# Crystals of space group R32: screening for a given minimum direct gap

This page records a search among 12 crystals of space group R32 for a minimum direct gap of 2.763 eV (tolerance 0.100 eV). Calculations were done one by one with PBE0@PBE in GPAW. All structures come from an earlier relaxation with PBE.

For each candidate the mean atomic mass is already known and given here.

| candidate | mean atomic mass (u) |
|---|---|
| CdSnO3 | 55.8 |
| SnO2 | 50.2 |
| HfAl2PbO6 | 53.6 |
| SrHfAl2O6 | 41.6 |
| KBe2BO3F2 | 17.1 |
| LaYAl2O6 | 37.8 |
| MgHfAl2O6 | 35.3 |
| BaHfAl2O6 | 46.6 |
| MgZrAl2O6 | 26.5 |
| CaZrAl2O6 | 28.1 |
| CaHfAl2O6 | 36.9 |
| GaInO3 | 46.5 |

I chose the next candidate using a trend from earlier results for crystals of space group R32: where the mean atomic mass is higher, the minimum direct gap is mostly smaller.

I began with LaYAl2O6 and got 7.443 eV. Since the result is above the target, I picked CdSnO3, with a higher mean atomic mass of 55.8 u. Its result is 2.728 eV. That is close enough to 2.763 eV, so the search ends with this crystal.